For SiO2 (rutile), I searched for the pressure that gives a volume per atom of 7.66 Å³, within 0.01 Å³. The runs used PET-MAD-S 1.6 in UPET. At the moment the only settings I can compute are 0, 2.5, 5 and 7.5 GPa.

The first run, at 0 GPa, gives 7.79 Å³. The current value is too high. The relevant fact here is that pressure lowers the volume per atom. Following it, the next setting is 5 GPa. That run gives 7.66 Å³. That result meets the target within the tolerance. No further runs are needed.